The question is at which biaxial strain in the (001) plane the density of AlIn3Sb3N (Pmm2) reaches 5.459 g/cm³, to within 0.004 g/cm³. We answer it by calculation with PET-OMat-S in UPET 0.3.1. The calculations are limited to a fixed set of settings, namely -1, -0.5, 0, +0.5 and +1 %, and no values in between are available.

The first calculation is done at 0 %. It gives 5.421 g/cm³. The value so far is too low. Since stretching a crystal usually lowers its density, the next setting should lie on the side this indicates, and so we take −0.5 %, which gives 5.442 g/cm³. If we draw a straight line through the last two points, it meets the target near −0.90 %. We take −1 %, the closest setting we have, and obtain 5.461 g/cm³. With this the target of 5.459 g/cm³ is reached within the tolerance, and the search ends after three runs.